## The strain along [001] under uniaxial stress that gives In8Te6SeS (Cmm2) a chosen volume per atom

At which strain along [001] under uniaxial stress does the volume per atom of In8Te6SeS (Cmm2) reach 31.99 Å³? A deviation of 0.03 Å³ is allowed. The runs use PET-MAD-S 1.6 in UPET. The settings at which a calculation may be performed are restricted to 0, +1, +2 and +3 %.

The search begins at 0 %. There the value is 31.80 Å³. So far the result was too low. It is known that stretching a crystal usually gives it more volume. That pointed to +2 % as the next setting. The run gave 32.19 Å³.

A linear estimate from the last two runs points to about +1.0 %. The run at +1 % is the nearest possible. Its value is 32.00 Å³. The value is close enough to the target. No further runs are needed.

The next table gathers the runs. Each row is one run, in the order it was made.

\begin{tabular}{lr}
\hline
strain (\%) & volume per atom (Å³) \\
\hline
0 & 31.80 \\
2 & 32.19 \\
1 & 32.00 \\
\hline
\end{tabular}